The question was at which biaxial strain in the (001) plane the mean nearest-neighbour distance of NiPd2RuGe2 (P-4m2) reaches 2.4279 Å, within 0.0005 Å. It was answered by calculations with r2SCAN in the unnamed code. Only -0.5, 0, +0.5 and +1 % are available as settings for these runs.

First, a run at 0 % was made, giving 2.4267 Å. Too low a value was obtained, and one run does not show which way to go. A second run at -0.5 % gave 2.4294 Å. Neither -0.5 % nor 0 % gives a result within the tolerance, although the target of 2.4279 Å lies between their results and no available setting lies between them. The closest value, 2.4267 Å, was obtained with 0 %. The target would be reached at about -0.22 % on a straight line between the two.